Which strain along [001] under uniaxial stress brings ZrTi3N4 (Pm-3m) to the wanted density

I searched for the strain along [001] under uniaxial stress at which the density of ZrTi3N4 (Pm-3m) is 6.073 g/cm³, give or take 0.007 g/cm³, using PBEsol in VASP 6.6.1. Runs are possible at -2, -1, 0, +1 and +2 % and at no setting in between.

The run at 0 % came first, with 6.006 g/cm³.

With the current value too low, and given that stretching a crystal usually lowers its density, the sensible next step was -1 %. It produced 6.040 g/cm³.

Going by a straight line through the last two points, about -2.0 % should hit the target. The nearest setting, -2 %, gave 6.078 g/cm³.

Since that falls inside the tolerance, no further runs were needed. In total it took three runs.